### Finding the pressure that gives Ge4Te3Se (Pm) its wanted density

Calculations with PET-MAD-S 1.6 in UPET tell us at which pressure the density of Ge4Te3Se (Pm) equals 6.36 g/cm³ within 0.04 g/cm³. The available runs use 0, 2, 4 and 6 GPa, and nothing lies in between.

Starting at 0 GPa, we find 5.79 g/cm³. The current result is too low. Since pressure raises the density, the next run moves to 4 GPa, which gives 6.39 g/cm³. The result falls within the tolerance, which completes the search. Between the runs, the value would equal 6.36 g/cm³ exactly at about 3.80 GPa.